At which biaxial strain in the (001) plane does the maximum atomic spin moment of Mn3Co3Pt2 (P4mm) come to 3.219 μB, within 0.010 μB? I answered this with calculations using rVV10 in VASP 6.6.1. The crystal structures had been relaxed with PBE before these calculations. Only -2, -1, 0, +1 and +2 % can be used as settings.

The first run, at -1 %, gives 3.245 μB. The value is too high. Since one run alone does not indicate the direction, I tried 0 % next and obtained 3.362 μB. The change went the wrong way. Turning to the other side, at -2 %, gives 3.177 μB. The neighbouring settings -2 % and -1 % give results on either side of the target of 3.219 μB, and no setting between them is available. Neither result lies within the tolerance. The closest is -1 %, with 3.245 μB, and a straight line through both results meets the target near -1.4 %.